# Searching crystals of space group I-42m that contain oxygen for a given band gap

This entry searches 9 crystals of space group I-42m that contain oxygen for a band gap of 3.4 eV within 0.1 eV, calculating one candidate at a time by PBE in CP2K. The structures used here had been relaxed beforehand with LDA, not with the method of the calculations themselves. Each candidate's mean atomic mass is given below. These values are known before the search starts.

```json
[
  {"candidate": "LuScAl2O6", "mean atomic mass (u)": 37},
  {"candidate": "Zn2SiO4", "mean atomic mass (u)": 32},
  {"candidate": "Cs2RbTaO8", "mean atomic mass (u)": 55},
  {"candidate": "Hf3TiO8", "mean atomic mass (u)": 59},
  {"candidate": "Fe2SiO4", "mean atomic mass (u)": 29},
  {"candidate": "Zr3TiO8", "mean atomic mass (u)": 37},
  {"candidate": "LaLuAl2O6", "mean atomic mass (u)": 46},
  {"candidate": "Co2SiO4", "mean atomic mass (u)": 30},
  {"candidate": "Cu2SiO4", "mean atomic mass (u)": 31}
]
```

Earlier results for crystals of space group I-42m that contain oxygen show that those with a higher mean atomic mass mostly have a larger band gap, and I use this to guide the choice.

For LaLuAl2O6, the first candidate, the result is 3.8 eV. The value exceeds the target. Next comes Zr3TiO8, with a lower mean atomic mass of 37 u, and it gives 3.5 eV. This is the crystal I was looking for.